We determine the pressure at which Ti3SbO2 (P-3m1) has a change in volume per atom of -3.08 %. The tolerance is 0.20 %. Calculations use LDA+U as implemented in the unnamed code. Calculations are available only at 3, 6, 9 and 12 GPa.

The initial setting is 12 GPa. It yields -5.77 %.

Starting from the end of the range gives a value that falls short of the target. All remaining settings lie on one side. The next choice is 6 GPa, giving -3.12 %.

The target, -3.08 %, is thus met within the tolerance. In total the search took two runs.